# Screening films that contain niobium for a target ionisation energy

Here the question is which crystal among 12 films that contain niobium reaches an ionisation energy of 4.581 eV, within 0.100 eV. We calculate the ionisation energy candidate by candidate with PBEsol in VASP.

The table below lists the band gap of every candidate, taken from earlier calculations.

| candidate | crystal structure | film | band gap (eV) |
|---|---|---|---|
| LiNbO3(0001) | R-3 | 9.4 Å | 4.030 |
| NbCoO4(110) | C2/m | 7.2 Å | 0.237 |
| NaNbO3(10-11) | R-3 | 13.3 Å | 3.843 |
| TaNbAg2O6(11-20) | R-3 | 10.9 Å | 1.742 |
| NbSi3C4(11-20) | P3m1 | 6.3 Å | 0.291 |
| NbVO5(010) | Cm | 5.5 Å | 1.729 |
| MgTaNbO6(100) | P-42_1m | 7.1 Å | 2.766 |
| Ba2YNbO6(110) | Fm-3m | 11.9 Å | 2.594 |
| Li2TaNbO6(11-20) | R-3 | 10.3 Å | 3.127 |
| NbGaO4(001) | P2/c | 9.9 Å | 2.567 |
| NbInO4(001) | P2/c | 5.1 Å | 2.584 |
| NbSeBr(001) | F-43m | 10.3 Å | 0.194 |

Among films that contain niobium, earlier results show that the ionisation energy is mostly higher when the band gap is larger, which gives us a sensible order in which to test the candidates.

1. We begin the search with NbGaO4(001), obtaining an ionisation energy of 6.956 eV.
2. Since we are above the target, the next candidate should have a smaller band gap. We choose NbSeBr(001), whose band gap is 0.194 eV, and get 4.601 eV.

This matches the target of 4.581 eV, so the search stops after two runs.